Sought is the biaxial strain in the (100) plane that brings the density of WSn3O8 (Pmmm) to 7.504 g/cm³, to within 0.007 g/cm³, as calculated with PBEsol in VASP. At settings other than -0.5, 0, +0.5 and +1 %, no runs are possible.

Run one is made at 0 % and gives 7.547 g/cm³. The value so far is too high. Since stretching a crystal usually lowers its density, the next setting is +0.5 %, which gives 7.503 g/cm³. This is within the tolerance, so the search ends here.